# Which of the films that contain fluorine has the wanted ionisation energy

The question was which of 10 films that contain fluorine had an ionisation energy of 6.5 eV, within 0.1 eV. We calculated the ionisation energy one candidate at a time, with PBE in GPAW.

The mean nearest-neighbour distance of every candidate was already known from earlier calculations. Here they are.

```
candidate,crystal structure,film,mean nearest-neighbour distance (Å)
Cs2GeF6(110),Fm-3m,9.7 Å,2.1316
SrF2(311),fluorite,8.8 Å,2.3822
NaF(001),rock salt,11.7 Å,2.3427
BaCaF4(11-20),R-3m,4.2 Å,2.3262
BaSrF4(11-20),R-3m,6.5 Å,2.5171
PbF2(111),fluorite,3.5 Å,2.5797
LuF3(11-20),P-3m1,5.8 Å,2.1639
Sr2NF(11-20),R-3m,5.7 Å,2.4765
K3Ag2F5(001),–,"14 Å, Ag at the surface",2.5483
YF3(010),Pnma,10.4 Å,2.2255
```

For films that contain fluorine, earlier data linked mean nearest-neighbour distance and ionisation energy. A larger mean nearest-neighbour distance mostly came with a lower ionisation energy. That guided which candidate we tried.

YF3(010) was calculated first. The ionisation energy was 9.1 eV.

Above the target. A crystal with a larger mean nearest-neighbour distance was needed. We took Sr2NF(11-20) (2.4765 Å), which gave 2.4 eV.

Fitting a straight line to the last two results gave a mean nearest-neighbour distance of about 2.3229 Å. The next run was on BaCaF4(11-20), with 2.3262 Å. The value was 6.8 eV.

A linear estimate placed the target at a mean nearest-neighbour distance of about 2.3364 Å. Among the remaining crystals, NaF(001) was closest at 2.3427 Å. It came out at 6.8 eV.

That was too high. So a crystal with a larger mean nearest-neighbour distance came next: SrF2(311), with 2.3822 Å. It gave 6.5 eV.

This was the crystal we were looking for. The search stopped.